Adjusting biaxial strain in the (001) plane to obtain a given mean nearest-neighbour distance for CdTe (zinc blende)

This section determines the biaxial strain in the (001) plane at which CdTe (zinc blende) attains a mean nearest-neighbour distance of 2.827 Å, within 0.001 Å, using PET-OMAD-S calculations carried out in UPET 0.3.1. Calculations are available at -2.4, -1.2, 0, +1.2 and +2.4 % and at no other settings.

The search opens with a run at 0 %, which gives 2.813 Å. With the current result too low, the next step follows from the fact that stretching a crystal usually moves its atoms apart. That step is +1.2 %, and its value is 2.820 Å. A straight line through the last two runs reaches the target at about +2.4 %. The nearest available setting is +2.4 %, which gives 2.827 Å. That is close enough to the target of 2.827 Å, so no further run is needed.